Screening point defects in crystals that contain tin for a target maximum gap near the Fermi level

For 10 point defects in crystals that contain tin, the maximum gap near the Fermi level is computed candidate by candidate with PBEsol in the unnamed plane-wave code until one reaches 2.16 eV within 0.08 eV.

The distance to the site's neighbours of the candidates, known from previous calculations, is listed below.

```
candidate	crystal structure	defect	mean distance to neighbours (Å)
Si3SnC4	P3m1	8.33% In, −1.5% biaxial strain in the (0001) plane	2.12
SnSiO4	Cmmm	In-doped, cell of 48 atoms	2.10
Ge2SnO6	C2	Bi-doped, cell of 36 atoms	2.11
Ca2SnO4	Pbam	Ga-doped, cell of 56 atoms	2.07
SiGe2SnO8	Cmm2	25% Ga	1.98
Zr2HfSnS2O6	Fmm2	Nb-doped, cell of 24 atoms	1.93
Hf2SiSnO8	I-4m2	Ge-doped, cell of 48 atoms	1.76
MgCdSiSnO6	R3	Sb-doped, cell of 40 atoms	2.30
Sn2SeS3	R-3m	Br-doped, cell of 24 atoms	2.88
SrSnO3	Imma	Ge-doped, cell of 30 atoms	1.94
```

Among point defects in crystals that contain tin, previous calculations indicate that those with a larger distance to the site's neighbours mostly have a smaller maximum gap near the Fermi level, which is used to select the next candidate.

Starting with Ga-doped Ca2SnO4, the maximum gap near the Fermi level is 2.88 eV. Since the result is too high, the next candidate has a larger distance to the site's neighbours. Sb-doped MgCdSiSnO6, with 2.30 Å, gives 1.62 eV. A straight line through the last two results places the target at a distance to the site's neighbours of about 2.20 Å. The closest remaining candidate is Si3SnC4 with 8.33% In (2.12 Å), which gives 0.91 eV. The rule of thumb fails for Si3SnC4 with 8.33% In, showing that distance to the site's neighbours is an incomplete guide. Further candidates are evaluated. Since the value is too low, we picked In-doped SnSiO4, which has a smaller distance to the site's neighbours of 2.10 Å. The result is 2.14 eV. This is the crystal that was sought, and the search ends.